### Finding the pressure that gives Rb2HgF4 (I4/mmm) a chosen mean nearest-neighbour distance

The aim is to find the pressure at which Rb2HgF4 (I4/mmm) has a mean nearest-neighbour distance of 2.3498 Å, to within 0.0010 Å. Each trial setting is calculated with PBEsol using GPAW 26.7.0. Runs are available at 0, 0.5, 1, 1.5 and 2 GPa and at no other settings.

At 1 GPa, the starting point, the calculation yields 2.3634 Å. The value obtained so far is too high. Since pressure usually brings the atoms closer together, the next run uses 1.5 GPa, which gives 2.3566 Å. From the last two results, a linear estimate places the target at roughly 2.00 GPa. The run at 2 GPa, the nearest available setting, yields 2.3504 Å. That is within the tolerance, and the search stops here, after three runs in total.